To find a crystal among 14 crystals that contain sulfur with a band gap of 0.579 eV to within 0.100 eV, sequential HSE06@PBE calculations were carried out in GPAW. Prior to these calculations, the structures were relaxed with PBE. For all candidates, the mean atomic mass was available beforehand and is listed below.

```
candidate,structure,mean atomic mass (u)
Zn4SeS3,Cm,55
InAgSeS,I2_12_12_1,83
ZrHfS4,Pmmn,66
Cd4TeS3,P-43m,84
In4Te3S,Cmmm,109
ZnCd3Se3S,Pm,84
SiS2,I-42d,31
HfS2,P2_1/c,81
Li4GeS2O2,Cmcm,22
Cd4SeS3,P-43m,78
Hf2P2S,P-3m1,90
Li3PSe2S2,P-42m,34
K5LiS6,Amm2,33
CaY2S4,spinel,49
```

The selection relied on a trend observed earlier for crystals that contain sulfur: where the mean atomic mass was higher, the band gap was mostly smaller. First, 1.854 eV was obtained for HfS2. The value lay above the target, and the search moved to a higher mean atomic mass. The candidate Hf2P2S, with a mean atomic mass of 90 u, gave 0.576 eV. This value fell within the tolerance, so the crystal was accepted and the search was concluded.